# Reaching a set band gap in HfO2 (P4_2/nmc) by adjusting the share of Hf replaced by Sn

At which share of Hf replaced by Sn does the band gap of HfO2 (P4_2/nmc) come to 2.8 eV, within 0.2 eV? Calculations with HSEsol in VASP answer this. The geometries come from an earlier relaxation with PBE. The data set covers 0, 25, 50, 75 and 100 % and no intermediate settings.

First, at 25 %: 5.1 eV. One run cannot show the direction, and this one came out too high. The next run, at 50 %, gives 4.5 eV. Since the direction was right but the step too small, 75 % comes next, with 2.9 eV. This is within the tolerance, so the search ends here.